Out of 15 crystals of four elements, one with a minimum optical phonon frequency of 147.40 cm⁻¹ is wanted, within 5.00 cm⁻¹. The minimum optical phonon frequency of each candidate is calculated separately, with PET-OMat-S in UPET. For each candidate, the bulk modulus has been calculated before. These values are collected in the table below.

| candidate | bulk modulus (GPa) |
|---|---|
| TaNb2CN2 (Imm2) | 291.06 |
| Mn2CrNi3P3 (Amm2) | 142.24 |
| NiCu2Ag3Sn2 (Amm2) | 89.18 |
| HfSiGe2O8 (C2) | 9.61 |
| Ti2AlFeO6 (R-3) | 144.96 |
| Mg2ZnCdSe4 (P3m1) | 46.58 |
| ZrTi2TaSi4 (Pm) | 154.90 |
| CaMgAsCl (Pmm2) | 36.20 |
| ScFe2BiO6 (R3) | 137.34 |
| ZrHf2WC4 (C2/m) | 253.76 |
| CoCuAgMo (F-43m) | 169.31 |
| AlGa2In3P6 (C2) | 68.30 |
| ScNbInC (P-6m2) | 106.91 |
| ZrNbCN (P3m1) | 244.29 |
| La2AlGaO6 (P4/mmm) | 182.99 |

Earlier results for crystals of four elements show that those with a higher bulk modulus mostly have a higher minimum optical phonon frequency. This guides the choice of candidates. The first candidate is ZrNbCN, and its minimum optical phonon frequency comes out at 158.95 cm⁻¹. Since the value is too high, the next choice is CoCuAgMo, with a lower bulk modulus of 169.31 GPa. The result is 160.55 cm⁻¹. Against expectation, CoCuAgMo lies further from the target. The bulk modulus alone does not decide the outcome, so the search goes on. Since the value is too high, the next choice is Ti2AlFeO6, with a lower bulk modulus of 144.96 GPa. The result is 143.74 cm⁻¹. That value is close enough to 147.40 cm⁻¹, so this crystal is the one sought, found after three runs.